## The pressure at which LiAgSe3C (Cc) reaches the wanted band gap

Our aim was to tune the pressure until the band gap of LiAgSe3C (Cc) came within 0.01 eV of 0.85 eV. All runs were done in VASP 6.6.1 with r2SCAN. All crystal structures come from an earlier relaxation with PBEsol. Only the settings 0, 1.5, 3 and 6 GPa were possible for the runs.

The run at 0 GPa comes out at 0.97 eV. The value from the first run, at the extreme setting, was too high. With only one direction left to go, we moved on to 3 GPa. This run gave 0.89 eV. We moved in the right direction, just not far enough. Going on to 6 GPa gives 0.85 eV. This meets the target of 0.85 eV within the tolerance, which ends the search.

Below is a table of all the runs mentioned above, kept in the order in which they were run.

```
pressure (GPa)  band gap (eV)
0                        0.97
3                        0.89
6                        0.85
```